At what strain along [001] under uniaxial stress does the volume per atom of FeNi (C2/m) reach 11.274 Å³, to within 0.008 Å³? Calculations with PBE in VASP answer the question. Any answer has to come from a short list, since runs are available at -1.6, -0.8, 0, +0.8 and +1.6 % and nowhere in between.

Starting at 0 %, we obtain 11.344 Å³. At this point the value is too high. It is well established that stretching a crystal usually gives it more volume, so −0.8 % is the sensible next step. It gives 11.307 Å³. A linear estimate from the last two runs points to roughly −1.51 %, so the next run is at −1.6 %, the nearest available, giving 11.272 Å³. This falls within the tolerance of the target, and the search ends after three runs.